We look for the biaxial strain in the (100) plane at which ZrHfGe2O8 (P2) has a strain normal to the plane of 0.584 %. A deviation of up to 0.100 % is accepted. Each run is an r2SCAN calculation with VASP. Runs can be done at -1, -0.5, +0.5 and +1 % and nowhere else. Any answer has to come from one of these settings.

The first run, at +1 %, gives −1.159 %. The search stands at a value that is too low. It is known that a crystal that is stretched in a plane usually gets thinner across it. Following that, the next setting is −0.5 %. It gives 0.591 %. This value is close enough to the target of 0.584 %. The search took two runs. If exactly 0.584 % is needed, interpolation points to about −0.494 %.